Search among crystals that contain scandium for a prescribed effective electron mass

Which of 11 crystals that contain scandium has an effective electron mass of 0.748 mₑ within 0.100 mₑ? To answer this, the effective electron mass was calculated candidate by candidate using rev-vdW-DF2 in VASP.

Earlier calculations give the following values of the minimum direct gap for the candidates.

\begin{tabular}{lrr}
\hline
candidate & structure & minimum direct gap (eV) \\
\hline
Sc3AlB2N6 & Amm2 & 0.64 \\
Sc2Ge2Se5 & P-3m1 & 0.78 \\
Sc2BiBrO4 & P4/mmm & 2.40 \\
Sc2SeO2 & I4/mmm & 1.99 \\
ScGeBiTe4 & R3m & 0.81 \\
Sc2GeSb2S7 & P-3m1 & 0.76 \\
ScAlBN3 & P3m1 & 1.37 \\
Sc2SnTe4 & R-3m & 0.70 \\
ScInH2F2 & R3m & 1.30 \\
Sc2Ge2Te5 & P-3m1 & 0.78 \\
KScH2F2 & R3m & 3.41 \\
\hline
\end{tabular}

Earlier results for crystals that contain scandium show that those with a larger minimum direct gap mostly have a larger effective electron mass. This trend guided the choice of candidates. First, Sc2Ge2Te5 was calculated. The result is 0.498 mₑ. The value lies below the target. ScGeBiTe4, whose minimum direct gap is larger at 0.81 eV, was calculated next and gives 0.496 mₑ. ScGeBiTe4 moved the result away from the target. The minimum direct gap thus does not fully govern the outcome, and the search was continued. To raise the result, a candidate with a larger minimum direct gap was selected: ScInH2F2, with 1.30 eV. It gives 0.322 mₑ. The result for ScInH2F2 moved away from the target, contrary to the rule of thumb, so the minimum direct gap alone does not determine the outcome. The search was continued. Since the value falls short of the target, ScAlBN3 was taken next because of its larger minimum direct gap of 1.37 eV. The result is 0.772 mₑ. The result matches the target of 0.748 mₑ within the tolerance, so this is the crystal sought.